At which pressure does the volume per atom of TlS (I4/mcm) come to 23.3 Å³, within 0.3 Å³? I tried to answer this with r2SCAN calculations in GPAW. Only the following settings could be computed: 0, 2, 4 and 8 GPa.

I began with 0 GPa, which gives 26.6 Å³. So far the value was too high. It is well established that pressure lowers the volume per atom, so the next setting to try was 4 GPa, and it gave 23.9 Å³. The direction was right, the distance too short. At 8 GPa, further on, I get 22.3 Å³. Neither 4 GPa nor 8 GPa comes close enough, even though these neighbouring settings bracket the target of 23.3 Å³. Of the two, 4 GPa gets nearer, with 23.9 Å³. Drawing a straight line between their results, I estimate the target would be reached at about 5.5 GPa.